## The elastic constant C44 of crystals that contain tin: a screening

Calculations with SevenNet-0 in SevenNet, one candidate at a time, should find which of 12 crystals that contain tin has an elastic constant C44 of 80 GPa within 3 GPa.

The following table collects the formation energy of the candidates, as earlier calculations give it.

```
candidate    structure  formation energy (eV/atom)
Sn3N4           P6_3/m                       0.239
Mg2SnSe3         P-3m1                      -0.923
Ni3SnPbS2         R-3m                      -0.364
Si9Sn              I-4                       0.033
In2Au3SnBi3       P3m1                      -0.134
SiSn3            P-4m2                       0.117
Ti2SnPbO6        Fm-3m                      -2.269
Sr2HfSnO6         P4/m                      -2.846
MgCdSn2O6           R3                      -1.773
BaSnSO2         P4/mmm                      -1.635
ZnInNiSn          P3m1                      -0.170
SnSiO4             I-4                      -2.096
```

Among crystals that contain tin, a higher formation energy mostly goes with a lower elastic constant C44, as earlier results show. The search uses this to choose its candidates.

Starting with In2Au3SnBi3, we find an elastic constant C44 of 8 GPa. This is too low, so the next candidate has a lower formation energy: Ti2SnPbO6, with -2.269 eV/atom. It gives 82 GPa. This value meets the target of 80 GPa, so the search has found its crystal.